Target: a density of 8.920 g/cm³, within 0.006 g/cm³, for MnFeNi (P3m1). Setting varied: strain along [0001] under uniaxial stress. Method: PBE in SIESTA 5.4.2. No setting other than -2.25, -1.5, -0.75 and 0 % can be run.

At −0.75 %, the first run yields 8.889 g/cm³. It is known that stretching a crystal usually lowers its density. The value so far is too low, so the search continues with −2.25 %, which yields 8.965 g/cm³.

A straight line through the two latest results meets the target near −1.36 %, so the next run uses −1.5 % and gives 8.922 g/cm³. The result lies close enough to 8.920 g/cm³, within the tolerance, and the search is complete.